Screening crystals of space group P-31m that contain oxygen for a target formation energy

PBE calculations in Quantum ESPRESSO, done one candidate at a time, are used to find which of 9 crystals of space group P-31m that contain oxygen has a formation energy within 0.050 eV/atom of -1.099 eV/atom.

The mean atomic mass of each candidate is already known and is listed below.

| candidate | mean atomic mass (u) |
|---|---|
| ScInCu2O4 | 43.9 |
| AlGa2In3Cu6O12 | 45.2 |
| ScGaCu2O4 | 38.2 |
| Al2GaIn3Cu6O12 | 43.4 |
| Cu5Pb2O6 | 63.7 |
| AlGaIn2O4 | 48.8 |
| Au5Pb2O6 | 115.0 |
| PbAs2O6 | 50.3 |
| Ag5Pb2O6 | 80.7 |

We can use a trend from earlier results for crystals of space group P-31m that contain oxygen: those with a higher mean atomic mass mostly show a higher formation energy.

The first candidate is ScGaCu2O4, and its formation energy comes out as -1.808 eV/atom.

Because the last result is too low, the next choice is Cu5Pb2O6, a crystal with a higher mean atomic mass (63.7 u). It gives -0.587 eV/atom.

We next take PbAs2O6, whose mean atomic mass of 50.3 u is closest to the linear estimate of 53.0 u from the last two results. It gives -1.201 eV/atom.

After three runs, we stop the search without having found the crystal we were looking for. The rule we followed, together with the values obtained so far, places the wanted mean atomic mass between 50.3 u and 63.7 u. No candidate left on the list lies in that interval. The nearest value we obtained was -1.201 eV/atom, for PbAs2O6.